Question: at which pressure does the lattice parameter a of Nb3Mo3C4 (P4mm) reach 3.075 Å, within 0.001 Å? Calculations with PET-OMAD-S in UPET 0.3.1 answer it. Runs are possible only at 0, 2.5, 5 and 7.5 GPa.

The first run, at 0 GPa, gives 3.094 Å. Pressure usually shortens the lattice parameters. With the current value too high, the next setting is 5 GPa, which yields 3.075 Å. With this result inside the tolerance, the search is complete.